We determine the biaxial strain in the (110) plane at which the density of states near the Fermi level of TiH2 (fluorite) reaches 0.55 states/eV per atom within 0.01 states/eV per atom, using PBE calculations in the unnamed plane-wave code. Calculations are available only at the following settings: -2.25, -1.5, -0.75 and 0 %.

The search starts at 0 %, giving 0.58 states/eV per atom.

An extreme setting was tried first. Its result was too high, which leaves only the settings on one side of it. Of these, −0.75 % is run next and gives 0.55 states/eV per atom. As this is within tolerance of the target value, no further runs are needed.